In this exercise, the share of P replaced by Bi is varied until the mean nearest-neighbour distance of SrSbP (P4/nmm) equals 2.72 Å within 0.02 Å. The values are calculated with PBEsol using VASP 6.6.1. Only the settings 0, 25, 50, 75 and 100 % may be used for runs. Intermediate values are not accessible.

The first run, at 0 %, gives 2.64 Å.

The first run was placed at one end of the range of settings, and its result came out too low. Only settings on one side are left to try, so the search moves to 25 %, which gives 2.72 Å.

The result is within the tolerance, so the target of 2.72 Å is met and no further runs are needed.